We look among 11 crystals of space group Pmm2 for one with a density of 6.777 g/cm³, within 0.300 g/cm³. The candidates are calculated one after the other with PBE, using the unnamed code.

For each candidate we already know the mean atomic mass, as listed below.

```json
[
  {"candidate": "MnFeNiPt", "mean atomic mass (u)": 91.1},
  {"candidate": "NiCu2Rh", "mean atomic mass (u)": 72.2},
  {"candidate": "Fe3Co3P4", "mean atomic mass (u)": 46.8},
  {"candidate": "NbVN2", "mean atomic mass (u)": 43.0},
  {"candidate": "Al2In2AsP3", "mean atomic mass (u)": 56.4},
  {"candidate": "CoNiGe2", "mean atomic mass (u)": 65.7},
  {"candidate": "HfTi2Ta3N6", "mean atomic mass (u)": 75.1},
  {"candidate": "TiTaN2", "mean atomic mass (u)": 64.2},
  {"candidate": "SiGe4C3", "mean atomic mass (u)": 44.3},
  {"candidate": "Ba2TaBiO6", "mean atomic mass (u)": 76.1},
  {"candidate": "Zn2Cd4PdPt", "mean atomic mass (u)": 110.2}
]
```

Since earlier results for crystals of space group Pmm2 show the density mostly to be higher when the mean atomic mass is higher, the candidates are chosen with this in mind.

Starting with NiCu2Rh, we obtain a density of 9.710 g/cm³. The result is above the target. We therefore move to a lower mean atomic mass and take Fe3Co3P4 (46.8 u), which gives 6.631 g/cm³. That matches the target, 6.777 g/cm³, and the search ends here.